The aim is a volume per atom of 13.62 Å³ for PbF2 (fluorite), with a tolerance of 0.10 Å³. The required share of Pb replaced by Hg is located by a series of LDA calculations in GPAW 26.7.0. The settings considered here are restricted to 0, 25, 50, 75 and 100 %.

An initial run is made at 25 % and results in 15.50 Å³. As the value lies above the target and one run alone does not indicate the trend, 75 % is tried next, giving 14.13 Å³. A linear estimate from the last two runs places the target near 94 %. The closest setting available is 100 %, and it yields 13.57 Å³. With this value, the target of 13.62 Å³ is met within the tolerance, so the search was ended after three runs.